**Screening crystals of the Cu3Au type by density of states near the Fermi level**

One at a time, candidates from 8 crystals of the Cu3Au type are calculated with LDA in VASP 6.6.1 until one shows a density of states near the Fermi level of 1.40 states/eV per atom, within 0.03 states/eV per atom. Relaxation of the crystal structures had been done with PBEsol before the present calculations. For all candidates, the mean atomic mass is known beforehand. It is listed below.

| candidate | mean atomic mass (u) |
|---|---|
| TaCo3 | 89 |
| MgPd3 | 86 |
| AlNi3 | 51 |
| Zr3Al | 75 |
| Fe3Pt | 91 |
| ScAl3 | 31 |
| MnBe3 | 20 |
| Sc3Al | 40 |

Among crystals of the Cu3Au type, a higher mean atomic mass has mostly gone together with a higher density of states near the Fermi level in earlier results, and the choice of candidates follows this trend.

For ScAl3, the first candidate, the calculated density of states near the Fermi level is 0.33 states/eV per atom. The value falls short of the target, so the search moves to a higher mean atomic mass, taking Fe3Pt (91 u). Its result is 1.42 states/eV per atom. This crystal meets the target, and the search ends after two runs.